The target is an electron affinity of 4.68 eV, within 0.07 eV, among 12 films with (010) faces. Each candidate's electron affinity is calculated in turn with PBEsol in GPAW. Below is the band gap of each candidate, taken from earlier calculations.

```
candidate          crystal structure                               film  band gap (eV)
NaLiS2(010)                     C2/m                             11.4 Å           1.05
Si3GeCl(010)                       –  13 Å, H-capped, Cl at the surface           0.40
AlGa2In2As5(010)                  Cm                              4.1 Å           1.56
Al2Ga4Sb3As3(010)                 Cm                             12.5 Å           0.60
ScInN2(010)                     Pmmn                              9.1 Å           1.40
ZnBeTeS(010)                      Cm                              7.7 Å           2.27
Al3InAs4(010)                     Cm                              6.1 Å           0.30
Pb5SeS4(010)                    Immm                              8.9 Å           0.76
Ge2SeS(010)                       Cm                              3.8 Å           0.98
Si2Ge2Cl(010)                      –  13 Å, H-capped, Cl at the surface           0.25
Al6Sb3AsP2(010)                   Cm                             18.6 Å           0.35
AuBiO3(010)                     Ama2                             13.2 Å           0.78
```

For films with (010) faces, earlier results show a smaller electron affinity mostly in those with a larger band gap. The search follows this. I started with Si3GeCl(010). Its electron affinity comes out as 5.27 eV. That is too high, so the next candidate has a larger band gap: AuBiO3(010), at 0.78 eV. It gives 4.66 eV. This is the crystal I was looking for, so the search ends here.